Among 12 crystals that contain hafnium, we look for one with a Young's modulus of 342.91 GPa within 9.00 GPa. PET-OMat-S calculations in UPET handle one candidate after the other. The table below shows the formation energy of each candidate, as found in earlier calculations.

| candidate | structure | formation energy (eV/atom) |
|---|---|---|
| HfTiSi2Ge2 | C2 | -0.4338 |
| HfCuN2 | I4_1/amd | -0.7425 |
| HfN | NiAs type | -1.7746 |
| HfTa2C3 | C2/m | -0.7997 |
| Ba2Mg3ZrHfCo2 | Pm | 0.1248 |
| Hf3TaSiGe | Ama2 | -0.6178 |
| HfPd5 | F-43m | -0.3937 |
| Hf2VCN2 | Imm2 | -1.3020 |
| Hf2CoPd3Si4 | P-4m2 | -0.6930 |
| Hf2CrWN2 | P4mm | -1.1437 |
| Zr3HfN4 | P4/mmm | -1.8147 |
| HfCo2NiSi4 | Pm | -0.4086 |

Earlier results for crystals that contain hafnium show that those with a higher formation energy mostly have a lower Young's modulus. This guides the choice among the candidates. First, we calculate Hf2VCN2 and obtain 370.31 GPa. The result exceeds the target. We pick Hf2CrWN2, with a higher formation energy of -1.1437 eV/atom, and obtain 348.10 GPa. This crystal meets the target, and the search ends.